Finding the thickness of a film with (11-20) faces that gives Ga2SbAs (R3m) a target mean nearest-neighbour distance

You vary the thickness of a film with (11-20) faces for Ga2SbAs (R3m) until its mean nearest-neighbour distance comes to 2.4934 Å within 0.0005 Å. The calculations run in UPET 0.3.1 with PET-MAD-S 1.6. For this task, you pick your runs from 4.2, 6.4, 8.5 and 10.6 Å and from nothing else.

At 6.4 Å, the first calculation yields 2.4923 Å. This lies too low. To learn which way the value moves, a second run at 4.2 Å follows, giving 2.4691 Å.

Since the result moved away from the target, you go the other way to 10.6 Å. The result is 2.4954 Å. The target lies between the results at 6.4 Å and 10.6 Å, so the next run uses 8.5 Å, between the two. It gives 2.4936 Å. With this result the search is complete.

For reference, the table below repeats each run from this section in the order in which it was performed.

\begin{tabular}{lr}
\hline
thickness (Å) & mean nearest-neighbour distance (Å) \\
\hline
6.4 & 2.4923 \\
4.2 & 2.4691 \\
10.6 & 2.4954 \\
8.5 & 2.4936 \\
\hline
\end{tabular}